Calculations with G0W0+BSE in VASP 6.6.1 are used to identify which of 8 crystals that contain nitrogen reaches an energy of the first bright exciton of 3.92 eV, within 0.10 eV, by taking the candidates one at a time. It should be kept in mind that the geometries come from a prior relaxation with HSE06+D3.

Earlier calculations give the refractive index at 589 nm with excitons of each candidate, and these values are listed in the table below.

```
candidate  structure  refractive index at 589 nm, with excitons
H4CN2O       P-42_1m                                        1.6
H4SeCN2       Pmc2_1                                        1.8
H4CSN2        Pmc2_1                                        1.8
H4CN2O          Pnma                                        1.6
AuCN             R3m                                        2.0
AgCN             R3m                                        1.8
TeH4CN2         Pnma                                        1.9
CuCN             R3m                                        2.1
```

Earlier results for crystals that contain nitrogen show that those with a higher refractive index at 589 nm with excitons mostly have a lower energy of the first bright exciton. This trend guides the choice of which candidate to try next.

1. We start with H4SeCN2, for which the calculation gives 4.90 eV.
2. Because the last value is too high, the next candidate should have a higher refractive index at 589 nm with excitons. TeH4CN2, at 1.9, is chosen and yields 3.93 eV.

Because this result meets the target of 3.92 eV within the tolerance, this crystal is the one the search was after.